# A crystal with a set minimum direct gap among crystals of space group R3m that contain sulfur

The task is to find a crystal with a minimum direct gap of 1.940 eV, within 0.090 eV, among 12 crystals of space group R3m that contain sulfur. Calculations run one by one with r2SCAN in VASP. Before these calculations, the geometries were relaxed with PBEsol. Each candidate's mean atomic mass is known in advance:

| candidate | mean atomic mass (u) |
|---|---|
| Cd3Hg2Se3S2 | 103.9 |
| Zn4PbS5 | 62.9 |
| Zn3Be2SeS4 | 42.1 |
| Zn5TeS4 | 58.3 |
| MgCdS2 | 50.2 |
| Tl3SbS3 | 118.7 |
| MgCdTeS | 74.1 |
| MgCd3Te2S2 | 85.1 |
| Zn3Hg2Se3S2 | 89.8 |
| MgAlGa3CdS8 | 45.0 |
| MgPbSeS | 85.6 |
| CdZnS2 | 60.5 |

Guide for this search: among crystals of space group R3m that contain sulfur, those with a higher mean atomic mass mostly have a smaller minimum direct gap. This comes from earlier results. First: MgCd3Te2S2. Result: 0.558 eV. The value is too low, so the search moves to a lower mean atomic mass. MgCdS2 has 50.2 u, and its result is 2.490 eV. Linear estimate: mean atomic mass about 60.1 u. Closest left: CdZnS2, at 60.5 u. Value: 1.879 eV. The target was 1.940 eV. This crystal meets it. No further candidates are needed.